Calculations at the N12 level in VASP are used here to find, one by one, which of 10 crystals that contain niobium has a volume per atom of 16.13 Å³, within 0.20 Å³. Known values of mean atomic mass for the candidates are collected below.

| candidate | structure | mean atomic mass (u) |
|---|---|---|
| Zr2NbSiC4 | P3m1 | 43.9 |
| Ti2NbSiC4 | P3m1 | 33.1 |
| Ca3NbVO8 | Cm | 30.2 |
| Rb2KTaNb2O9 | P3m1 | 48.1 |
| Ca3Nb2O8 | C2/m | 33.4 |
| LiNbO3 | R3c | 29.6 |
| Nb2Mo3 | I4/mmm | 94.7 |
| TiNbPd14 | Cmmm | 101.9 |
| NbPd7 | I4/mmm | 104.7 |
| NbAs | I4_1md | 83.9 |

Among crystals that contain niobium, a higher mean atomic mass has mostly gone with a larger volume per atom in earlier results, and the choice here follows this. Starting with Zr2NbSiC4, the calculation gives 13.76 Å³. The value lies below the target. A candidate with a higher mean atomic mass is needed. Nb2Mo3, at 94.7 u, gives 16.25 Å³. This crystal is the one that was looked for, and the search ends here.